### Selection of a crystal from crystals that contain aluminium by its effective hole mass

Sought: a crystal among 9 crystals that contain aluminium whose effective hole mass is 1.01 mₑ, within 0.06 mₑ. The effective hole mass is obtained with LDA in FLEUR, for one candidate at a time. Relaxation of the crystal structures had been carried out with PBEsol in advance.

Listed below, for each candidate, is the band gap as obtained in earlier calculations.

```
candidate            band gap (eV)
LiZnAlF6 (P312)               5.60
Sc2AlInN4 (R3m)               0.87
YAl2GaN4 (P-42m)              1.86
Sc2AlInN4 (I-4m2)             1.31
ZnAl2Ga2CdO8 (Imm2)           2.53
AlInAsP (R3m)                 0.63
YAlO3 (Imma)                  4.31
Al2AsP (R3m)                  1.27
AlGa3SbP3 (R3m)               0.41
```

The choice was guided by earlier results for crystals that contain aluminium, in which the effective hole mass is mostly larger where the band gap is larger.

Sc2AlInN4 (R3m) is calculated first. An effective hole mass of 0.63 mₑ is obtained. A crystal with a larger band gap is required, as the last value is too low. ZnAl2Ga2CdO8, whose band gap is 2.53 eV, yields 1.01 mₑ. The target 1.01 mₑ is thereby met, so this crystal was taken as the one looked for.